For GaN (zinc blende), which pressure brings the density to 6.28 g/cm³, within 0.01 g/cm³? Each trial is a Tersoff calculation in LAMMPS. The available settings are 0, 2, 4, 6 and 8 GPa. There are no runs at any other setting.

First run, at 2 GPa: 6.17 g/cm³.

We know that pressure raises the density. With the current value too low, that points to 6 GPa, and the run there gives 6.28 g/cm³.

That meets the target of 6.28 g/cm³ within the tolerance, which ends the search.